Goal: a mean nearest-neighbour distance of 1.9000 Å for Si8Ge3C5 (Pm), within 0.0040 Å, by varying the pressure. All runs use r2SCAN in VASP. Only the settings 0, 5, 10 and 20 GPa are available for runs.

Starting at 0 GPa, the result is 1.9115 Å. The value is too high, and pressure usually brings the atoms closer together. The next setting is therefore 5 GPa, with a result of 1.8932 Å. Between 0 GPa and 5 GPa, two neighbouring settings, the result passes 1.9000 Å without either run falling within the tolerance. The best available setting is 5 GPa, with 1.8932 Å, and a linear estimate puts the target at about 3.1 GPa.